CdPbBr4 (single layer): biaxial strain in its plane required for a given mean nearest-neighbour distance

Task: find the biaxial strain in its plane at which the mean nearest-neighbour distance of CdPbBr4 (single layer) reaches 2.8757 Å, within 0.0004 Å. Calculations use PBE in CP2K. The search is confined to -0.5, 0, +0.5 and +1 %, since runs are possible at these settings only.

A first run at +1 % gives a value of 2.8812 Å.

The result so far is too high, and stretching a crystal usually moves its atoms apart. On that basis the search continues with 0 %, which returns 2.8757 Å. 0 % gives 2.8757 Å, which is within tolerance. The search is complete after two runs.